**The biaxial strain in the (0001) plane at which HfS2 (CdI2 type) attains a chosen band gap**

Using VASP with PBE+D3(BJ), we looked for the biaxial strain in the (0001) plane at which HfS2 (CdI2 type) attains a band gap of 0.92 eV, accepting results within 0.01 eV. Runs are available at -1, -0.5, 0, +0.5 and +1 % and at no other settings.

A first run at +0.5 % returns 0.89 eV.

That falls short of the target. To find out which way the setting should move, we ran a second calculation at -0.5 %, which gives 0.83 eV.

From a straight line through the last pair of results, the target should be reached near +1.00 %. The nearest setting available to us is +1 %, and it yields 0.92 eV.

That result lies within the tolerance, and no further runs were needed. The search took three runs in total.